The band gap of Ga4As3P (P3m1) as a function of pressure

Calculations with TASK, done in GPAW 26.7.0, are used to find the pressure at which the band gap of Ga4As3P (P3m1) comes to 1.64 eV, within a tolerance of 0.01 eV. Structural relaxation was done beforehand, with PBE. For reference, the available settings are 0, 1.5, 3, 4.5 and 6 GPa, and no others.

Starting at 0 GPa, the calculation gives 1.51 eV. Since the first run already used the outermost setting and fell short, only one side of the range is left to try. With 1.5 GPa, the value comes out at 1.58 eV. A linear estimate from the last two runs puts the target near 2.8 GPa. The closest setting that can be used is 3 GPa, and it gives 1.64 eV. This lies within the tolerance, so the search ends after three runs.